Which of the crystals of three elements has the target mean nearest-neighbour distance?

Using PET-OMat-S in UPET, we go through 15 crystals of three elements one by one, looking for a mean nearest-neighbour distance of 2.002 Å within 0.030 Å. For every candidate, the mean atomic mass is known in advance. Here they are:

```
candidate,mean atomic mass (u)
CrCoGe2 (P2_1),64.0
AlInO3 (R3c),38.0
TaW2Si6 (C2/m),79.7
PdPtSi (P4/nmm),109.9
TiVP2 (Imm2),40.2
Ca3Mg3N4 (P2/m),24.9
CoNiMo (P3m1),71.2
FeCo4Ni3 (P-4m2),58.5
Al3InN4 (P-43m),31.5
Ta3Mn3Al2 (R3m),95.2
ZrSiS (P4/nmm),50.5
LiMg2O4 (Imma),17.1
Lu2PN (P4/mmm),98.7
ZrTi3Re8 (P3m1),143.7
Zr2WSi2 (P4/mbm),84.5
```

To pick the next candidate, it helps that in earlier results for crystals of three elements, those with a higher mean atomic mass mostly had a larger mean nearest-neighbour distance.

To start, we calculate Ta3Mn3Al2 and get 2.580 Å. The result is too high, so the next mean atomic mass should be lower. Ca3Mg3N4 has 24.9 u. It gives 2.141 Å. The value lies above the target, and LiMg2O4, whose mean atomic mass of 17.1 u is lower, is tried next. The result is 1.994 Å. This is the crystal we were looking for, so the search stops here.